The aim is to identify which of 8 films with (11-20) faces that contain chlorine has an ionisation energy of 4.72 eV, within 0.20 eV. The ionisation energy is calculated for one candidate at a time, using PBEsol in SIESTA 5.4.2. For all candidates, the band gap has already been calculated. The values are collected below.

| candidate | crystal structure | film | band gap (eV) |
|---|---|---|---|
| Na2HCl(11-20) | R-3m | 3.7 Å | 3.8 |
| Cs2TiPCl(11-20) | P-6m2 | 6.4 Å | 0.2 |
| Cs3BrCl2(11-20) | P-3m1 | 9.9 Å | 4.4 |
| RbBa2PCl2(11-20) | P-6m2 | 6.7 Å | 0.6 |
| CuAgBrCl(11-20) | P3m1 | 7.9 Å | 1.4 |
| Ca2NCl(11-20) | P-3m1 | 5.4 Å | 0.7 |
| Li4BrCl3(11-20) | R-3m | 3.7 Å | 5.2 |
| Cs2TiBr3Cl3(11-20) | R3m | 11.1 Å | 1.7 |

For films with (11-20) faces that contain chlorine, previous results indicate that the ionisation energy is mostly higher where the band gap is larger. The next candidate is chosen on this basis.

1. Starting with Li4BrCl3(11-20), the result obtained is 6.55 eV.
2. The value lies above the target. The search therefore moves to Na2HCl(11-20), whose band gap of 3.8 eV is smaller, and obtains 4.61 eV.

This crystal is therefore the one sought, and the search ends after two runs.